At which strain along [1-100] under uniaxial stress does the volume per atom of ZnIn2S4 (P6_3mc) reach 22.536 Å³, within 0.010 Å³? Calculations with PBE+D3(BJ) in VASP 6.6.1 answer this. Calculations are available only at the following settings: -3, -2, -1 and 0 %.

The first run, at 0 %, gives 22.705 Å³. So far the result is too high. It is known that stretching a crystal usually gives it more volume. The search therefore continues with -1 % and obtains 22.623 Å³. The last two runs, joined by a straight line, point to about -2.1 %. The run at -2 %, the nearest setting, gives 22.531 Å³. With this value inside the tolerance, no further runs are needed.

All runs from this section are collected in the following table in the order they were carried out.

```
strain (%)  volume per atom (Å³)
0                         22.705
-1                        22.623
-2                        22.531
```